**CoNi2IrSi4 (Pm): reaching a target mean nearest-neighbour distance by varying the biaxial strain in the (001) plane**

Search for CoNi2IrSi4 (Pm): at what biaxial strain in the (001) plane is the mean nearest-neighbour distance equal to 2.3209 Å, within 0.0010 Å? Each run is a PET-OMat-S calculation in UPET 0.3.1. Runs are available only at -1.2, 0, +1.2 and +2.4 %.

At 0 %, the first run gives 2.3142 Å.

The value so far is too low. Since stretching a crystal usually moves its atoms apart, the next setting is +2.4 %. It gives 2.3273 Å.

A linear estimate from the last two runs puts the target at about +1.2 %. The next run is at +1.2 %, the nearest setting. Result: 2.3213 Å.

This is within the tolerance. The search ends.